### A crystal with a chosen minimum direct gap among crystals of space group I-4

We search 9 crystals of space group I-4 for a minimum direct gap of 1.23 eV, within 0.05 eV, calculating one candidate at a time with BEEF-vdW in VASP 6.6.1. Earlier calculations give the volume per atom of each candidate:

| candidate | volume per atom (Å³) |
|---|---|
| MgBeGe2As4 | 23.185 |
| TiAlAgTe4 | 34.266 |
| MgCdGe2P4 | 23.006 |
| ZrHfGe2O8 | 10.739 |
| AlAgSnTe4 | 35.449 |
| HfGe2SnO8 | 10.773 |
| MgBeSi2As4 | 21.850 |
| ZrAlAgTe4 | 36.286 |
| MgCdSn2P4 | 26.117 |

Within crystals of space group I-4, earlier results link a larger volume per atom to a smaller minimum direct gap in most cases. This points the search to the next candidate. We begin with MgBeSi2As4. Its minimum direct gap comes out as 1.35 eV. Too high. The next candidate should have a larger volume per atom, so we take MgCdGe2P4 (23.006 Å³). Its result is 1.21 eV. With a value this close to the target of 1.23 eV, this crystal is the answer, found after two runs.